We have 11 crystals that contain selenium and want the one with a band gap of 1.01 eV, allowing 0.09 eV. The band gap is calculated with RPBE in PySCF for one candidate at a time. The structures used here come from an earlier relaxation with PBEsol.

For every candidate, the mean atomic mass is known in advance. Here are the values:

| candidate | mean atomic mass (u) |
|---|---|
| Sb4SeS3I4 (Pm) | 97.48 |
| CdSe (zinc blende) | 95.69 |
| Hg3SeS2 (P-3m1) | 124.14 |
| Y2SeO2 (P-3m1) | 57.76 |
| Sb2SeSI2 (Pmn2_1) | 101.39 |
| CaYScTe2Se2 (P2/m) | 83.87 |
| CaY2Te2Se2 (P2/m) | 90.15 |
| Hf3PbSe8 (Cmmm) | 114.54 |
| CaSe (rock salt) | 59.52 |
| ZnHgSnSe4 (I-4) | 100.08 |
| Lu2SeO2 (P-3m1) | 92.18 |

Earlier results for crystals that contain selenium show that those with a higher mean atomic mass mostly have a smaller band gap. We use this to guide the choice. For Hf3PbSe8, our first candidate, the calculation gives 0.00 eV. The value is too low, so we choose CaY2Te2Se2, which has a lower mean atomic mass of 90.15 u. The calculation gives 0.95 eV. The result is within the tolerance, and this crystal is the one the search was after.